The aim is to find the pressure at which the volume per atom of Zr2Nb3C2N3 (R3m) reaches 11.265 Å³, within 0.020 Å³. Calculations with PBEsol in VASP 6.6.1 are used to answer this. Because the runs were restricted to 0, 3, 6 and 12 GPa, intermediate settings are not considered here.

Starting at 3 GPa, the calculation returns 11.142 Å³.

As the result is too low and pressure lowers the volume per atom, the search moves to 0 GPa. That run gives 11.254 Å³.

This lies within the tolerance, and the search ends.